We need the biaxial strain in the (001) plane that brings the band gap of HfTi2GeO8 (P2) to 3.31 eV, within 0.02 eV. Runs are made with r2SCAN in VASP 6.6.1. The calculations cover -1.2, 0, +1.2 and +2.4 %. No other settings are available.

At 0 %, the first calculation gives 3.20 eV. The value is below target. To find the direction, we run at +1.2 %. Result: 3.10 eV. A straight line through the last two runs reaches the target at about -1.3 %. The nearest available setting is -1.2 %. It gives 3.32 eV. The result is close enough to 3.31 eV. The search ends here, after three runs.

The runs above are summarized in the table below, oldest first.

| strain (%) | band gap (eV) |
|---|---|
| 0 | 3.20 |
| 1.2 | 3.10 |
| -1.2 | 3.32 |